Which of 10 point defects in crystals that contain aluminium has a substitution energy of 1.775 eV, within 0.100 eV? We calculate the substitution energy with HSE06 in the unnamed plane-wave code, one candidate at a time. Here is the change in volume per atom for each candidate, taken from earlier calculations.

```
candidate   crystal structure                      defect  change in volume (%)
AlAgTe2                 I-42d  Cd-doped, cell of 32 atoms                 1.012
Ti2AlN               P6_3/mmc   P-doped, cell of 32 atoms                 3.639
NbAlRu2               Heusler  Ge-doped, cell of 32 atoms                -0.215
BaAl2Se2S2               Cccm  As-doped, cell of 28 atoms                 0.816
AlRh                CsCl type  Pt-doped, cell of 32 atoms                 0.584
ZnAl2O4                spinel   S-doped, cell of 28 atoms                 4.666
Ba3Al3Ga2            P6_3/mmc  Li-doped, cell of 32 atoms                 0.969
Al2Ru                    Fddd  In-doped, cell of 48 atoms                 1.069
Al6C3N2                  R-3m  Ga-doped, cell of 44 atoms                 0.345
Al5Mo                    R-3c  Si-doped, cell of 48 atoms                -0.417
```

For point defects in crystals that contain aluminium, a larger change in volume per atom mostly means a higher substitution energy. We use this to choose the next candidate.

We calculate S-doped ZnAl2O4 first. It gives 4.795 eV.

The result is above the target. Next: a crystal with a smaller change in volume per atom, namely Li-doped Ba3Al3Ga2 (0.969 %). Result: 1.330 eV.

A straight line through the last two results reaches the target at a change in volume per atom near 1.444 %. The closest candidate still left is In-doped Al2Ru (1.069 %), which gives 1.749 eV.

So the search ends with this crystal, close enough to 1.775 eV.